Which of the crystals of space group Pm that contain sulfur reaches the wanted lattice parameter b

Which of 15 crystals of space group Pm that contain sulfur has a lattice parameter b of 4.18 Å, within 0.04 Å? The lattice parameter b is calculated with PBE+D3(BJ) in VASP, one candidate at a time.

For each candidate, the mean atomic mass is already available:

| candidate | mean atomic mass (u) |
|---|---|
| TiMoS4 | 45.3 |
| Bi2Sb2Te5S | 133.2 |
| Ti4Te3SeS4 | 65.1 |
| NbW3Se5S3 | 94.6 |
| Re3SnSe2S6 | 85.6 |
| Pt4Te2Se3S3 | 114.1 |
| Nb2W2SeS7 | 71.4 |
| ZrHf3Se2S6 | 81.4 |
| HfPtSe3S | 107.1 |
| WMo3TeS7 | 68.6 |
| Al3GaIn4Se5S3 | 68.8 |
| Ti2WMoTe3Se4S | 92.2 |
| Hf2Te2SeS | 120.5 |
| ReMo3Se3S5 | 72.6 |
| NbReTe2S2 | 99.7 |

Previous results for crystals of space group Pm that contain sulfur suggest a link: a higher mean atomic mass mostly comes with a larger lattice parameter b. The choice of candidates follows this.

First comes Nb2W2SeS7, with a lattice parameter b of 3.24 Å.

That is too low, so the next candidate has a higher mean atomic mass: Bi2Sb2Te5S, with 133.2 u. It gives 4.26 Å.

A straight line through the last two results reaches the target at a mean atomic mass near 128.4 u. Next is Hf2Te2SeS, closest at 120.5 u, which gives 3.76 Å.

Given the rule of the search and the results of three runs, the wanted mean atomic mass should be between 120.5 u and 133.2 u. No candidate that has not yet been tried has a value in that span, so the search ends without a match. The best result was 4.26 Å, for Bi2Sb2Te5S.